The aim is to find which of 9 point defects in crystals that contain antimony has a maximum gap near the Fermi level of 0.65 eV, to within 0.06 eV. The maximum gap near the Fermi level is calculated for one candidate at a time with PBE in the unnamed code.

Previously calculated values of the distance to the site's neighbours are as follows for each candidate.

```
candidate,crystal structure,defect,mean distance to neighbours (Å)
Ba2LaSbO6,R-3,"P-doped, cell of 40 atoms",2.382
Bi2Sb2As2Te7Se2,–,"P-doped, sheet, cell of 30 atoms",2.960
GeSb2Te4,R3m,"I-doped, cell of 28 atoms",3.228
PbSbClO2,Cmcm,"Ga-doped, cell of 30 atoms",2.114
BSb,zinc blende,"Be-doped, cell of 32 atoms",2.349
BaSb2O6,P-31m,"Sr-doped, cell of 54 atoms",2.663
ZnSb2O4,P4_2/mbc,"Mn-doped, cell of 28 atoms",2.169
Sb4Te4SeS,P1,"I-doped, cell of 30 atoms",3.291
Al2InSb3,Cm,"Mg-doped, cell of 24 atoms",2.796
```

The choice is guided by earlier results for point defects in crystals that contain antimony: in these, the maximum gap near the Fermi level is mostly smaller where the distance to the site's neighbours is larger. Starting with Mn-doped ZnSb2O4, the result is 0.80 eV. Too high, so Be-doped BSb is chosen next for its larger distance to the site's neighbours of 2.349 Å. Its result is 0.68 eV. With this result the crystal sought has been found, and the search ends.